I want the biaxial strain in the (0001) plane at which SiGe3 (R-3m) has a volume per atom of 22.35 Å³, to within 0.05 Å³. The runs are PBEsol calculations in VASP. I can only run the calculations at 0, +1, +2 and +3 %.

Run 1, at 0 %, gives 22.02 Å³.

The last result is too low, and stretching a crystal usually gives it more volume. I therefore chose +1 % as the next setting. Result: 22.38 Å³. That is within the tolerance, so I stop here after two runs.